The biaxial strain in the (111) plane at which ZnO (zinc blende) attains a specified in-plane stress

The in-plane stress of ZnO (zinc blende) is to be brought to -2.64 GPa, within 0.50 GPa, by adjusting the biaxial strain in the (111) plane. All runs use PET-MAD-S 1.6 in UPET 0.3.1. Only the settings -2, -1, +1 and +2 % are accessible to the calculations.

Starting at +1 %, the value obtained is 2.39 GPa. At this stage the result is too high. It is known that more stretching needs more tensile stress. The search therefore moves to -2 %, where the value is -5.11 GPa. A straight line through the last two runs reaches the target at about -1.0 %. The nearest available setting, -1 %, gives -2.60 GPa. With this result inside the tolerance, the search stops.